Setting the pressure to reach a chosen mean nearest-neighbour distance in Al2Ga (I4/mmm)

We want to find the pressure at which the mean nearest-neighbour distance of Al2Ga (I4/mmm) reaches 2.795 Å, within 0.004 Å. We answer this with calculations using PBE in SIESTA. The runs are limited to 0, 2.5, 5 and 7.5 GPa.

At 0 GPa, the first run gives 2.855 Å.

The value so far is too high. We know that pressure usually brings the atoms closer together. So the next run used 2.5 GPa. It gave 2.824 Å.

The last two runs give a linear estimate of about 4.8 GPa. The nearest available setting is 5 GPa. It gives 2.798 Å.

So the target of 2.795 Å is met within the tolerance. It took three runs.